Among 8 crystals of three elements, one is sought whose density of states near the Fermi level equals 0.33 states/eV per atom, to within 0.02 states/eV per atom. Candidates are calculated one after another with vdW-DF-cx, using SIESTA. The atomic positions and cell shapes were taken from earlier relaxations carried out with rev-vdW-DF2. The table below gives the mean atomic mass, known in advance, for every candidate.

\begin{tabular}{lrr}
\hline
candidate & structure & mean atomic mass (u) \\
\hline
NbWS4 & P-6m2 & 67.5 \\
ReSnTe4 & P3m1 & 135.9 \\
NbWSe4 & P-6m2 & 98.8 \\
ScBN2 & C2/m & 20.9 \\
CrTeSe & P3m1 & 86.2 \\
VMoS4 & P-6m2 & 45.9 \\
NbWTe4 & P-6m2 & 131.2 \\
B3SbN4 & Pm & 26.3 \\
\hline
\end{tabular}

For crystals of three elements, the mean atomic mass and the density of states near the Fermi level have been found to rise together in most cases, which informs the selection of the next candidate. The first candidate is ScBN2, and its density of states near the Fermi level comes out at 0.12 states/eV per atom. As the result is too low, NbWS4 is chosen next, its mean atomic mass of 67.5 u being higher. It produces 0.43 states/eV per atom. Joining the last two results by a straight line indicates a mean atomic mass of roughly 52.5 u for the target. The nearest remaining candidate is VMoS4 (45.9 u), which gives 0.32 states/eV per atom. The result matches the target of 0.33 states/eV per atom, so this crystal is the one sought, found after three runs.